## Selecting from crystals of three elements by elastic constant C12

Aim of this series: pick out, from 8 crystals of three elements, a crystal with an elastic constant C12 of 96.26 GPa within 5.00 GPa, calculating one candidate at a time with PBEsol in GPAW 26.7.0. The volume per atom of each candidate was already known from earlier calculations:

```
candidate,volume per atom (Å³)
ScInSe3 (P6_3/mmc),26.109
Ca3SeO2 (P-3m1),17.020
LiAg2Ge (Heusler),15.675
VRuSi (half-Heusler),15.167
ZnRu2Si (P4/mmm),12.771
ZnCd2Se3 (P3m1),26.060
TiTaAl2 (P4/mmm),16.006
TaNbW2 (F-43m),16.453
```

Guide for the choice: in earlier results for crystals of three elements, those with a larger volume per atom mostly had a lower elastic constant C12.

Started with Ca3SeO2, which gave 54.10 GPa. Too low, so a crystal with a smaller volume per atom was taken next: ZnRu2Si (volume per atom 12.771 Å³). It gave 184.43 GPa. Fitting a straight line to the last two results pointed to a volume per atom of about 15.646 Å³. Next was LiAg2Ge, with 15.675 Å³, the nearest available. Result: 76.64 GPa. The last two results, joined by a straight line, placed the target near a volume per atom of 15.146 Å³. The nearest candidate left, VRuSi at 15.167 Å³, was run next and gave 177.64 GPa. Stopped the search after four runs. The results and the search rule placed the volume per atom of the wanted crystal between 15.167 Å³ and 15.675 Å³. No remaining candidate had a volume per atom in that range. The closest was LiAg2Ge, with 76.64 GPa.